Using PET-OMat-S in UPET 0.3.1, we search for the strain along [100] under uniaxial stress that gives RuWN (P4/nmm) a uniaxial stress of -7.0 GPa, within 1.0 GPa. Only the settings -2.4, -1.2, +1.2 and +2.4 % were available for the calculations.

The first run, at +2.4 %, gives 10.7 GPa. The value so far is too high. Since more stretching needs more tensile stress, the next setting should lie on the side that corrects this, so we try +1.2 %, which gives 5.8 GPa. The straight line through the last two points meets the target at roughly -1.9 %. At -2.4 %, the closest available setting, the result is -13.8 GPa. A straight line through the last two runs reaches the target at about -1.2 %. The nearest available setting is -1.2 %, which gives -6.6 GPa. With this result inside the tolerance, we can stop the search.

The table below lists all the runs described above, in the order in which they were made.

```
strain (%)  uniaxial stress (GPa)
2.4                          10.7
1.2                           5.8
-2.4                        -13.8
-1.2                         -6.6
```